Picking a crystal by ionisation energy from among single layers

The question here is which of 11 single layers has an ionisation energy of 6.2 eV, within 0.1 eV. We calculate the ionisation energy one candidate at a time with PBEsol in SIESTA. Here is the band gap for each candidate, known from earlier calculations:

| candidate | band gap (eV) |
|---|---|
| ZrMo2O8 | 3.08 |
| GeBiSbTe3Se | 0.79 |
| SnO2 | 2.54 |
| WMo2Se2S4 | 1.75 |
| BP | 0.90 |
| Mg4I3Br5 | 4.01 |
| CrSnTe3 | 0.24 |
| Bi4Te3S3 | 0.51 |
| TiSn2S6 | 0.48 |
| PdSe2 | 1.42 |
| BiSb3Te2Se2S2 | 0.67 |

For single layers, earlier results suggest that a larger band gap mostly goes with a higher ionisation energy. That tells us which candidate to try.

1. We begin with Mg4I3Br5. The calculation gives 6.4 eV.
2. Too high. SnO2, whose band gap is 2.54 eV, is smaller in band gap and gives 8.5 eV.
3. With SnO2 we actually got further from the target, which the rule of thumb didn't predict. Clearly the band gap doesn't decide everything. Since the value is too high, TiSn2S6 is tried next, having a smaller band gap of 0.48 eV. It yields 6.2 eV.

This result is close enough to 6.2 eV, which makes it the crystal we were after.